Calculations with PBEsol, performed in GPAW, are used to locate the biaxial strain in the (001) plane at which Si3Ge5 (Cm) has a mean nearest-neighbour distance of 2.412 Å, within 0.001 Å. Calculations are available only at the following settings: 0, +0.5, +1 and +1.5 %.

At 0 %, the starting point, the calculation returns 2.402 Å. It is well established that stretching a crystal usually moves its atoms apart. As the current result was too low, the setting +0.5 % was the sensible next choice, and it returned 2.407 Å. The two latest results, joined by a straight line, suggest about +1.00 %. At +1 %, the closest available value, the calculation gives 2.412 Å. The value is acceptably close to 2.412 Å, and no further runs are required.

The runs described above are gathered here in a single table, arranged in the order of their execution.

```
strain (%)  mean nearest-neighbour distance (Å)
0                                         2.402
0.5                                       2.407
1                                         2.412
```